To settle which biaxial strain in the (100) plane yields a density of 5.48 g/cm³ for TaPO5 (C2/c), within 0.02 g/cm³, a series of PBEsol calculations was run in VASP. Because runs can only be performed at -3.6, -2.4, -1.2 and 0 %, the question comes down to choosing among these settings.

The search begins at -3.6 %, where the result is 5.73 g/cm³. It is known that stretching a crystal usually lowers its density. Since the value found so far is too high, the search shifts accordingly to -1.2 %, where the result is 5.48 g/cm³. With that, the target of 5.48 g/cm³ is met within the tolerance, and two runs turned out to be enough.